Using UPET at the PET-MAD-S 1.6 level, we search for the strain along the line at right angles to a shortest lattice vector under uniaxial stress at which the mean nearest-neighbour distance of GeSnBi4Te8 (single layer) equals 3.0532 Å within 0.0006 Å. The available runs are restricted to settings of 0, +0.75, +1.5 and +3 %.

A first calculation is made at 0 %, giving 3.0520 Å. The value obtained so far is too low. Since stretching a crystal usually moves its atoms apart, the next run used +1.5 %, which gave 3.0572 Å. The target lies between the results at 0 % and +1.5 %, so the next run is made at +0.75 %, between them. It gives 3.0549 Å. The target of 3.0532 Å lies between the results for 0 % and +0.75 %, which are neighbouring settings, but neither result falls within the tolerance. The closer of the two is 0 %, at 3.0520 Å. Linear interpolation between them reaches the target at approximately +0.31 %.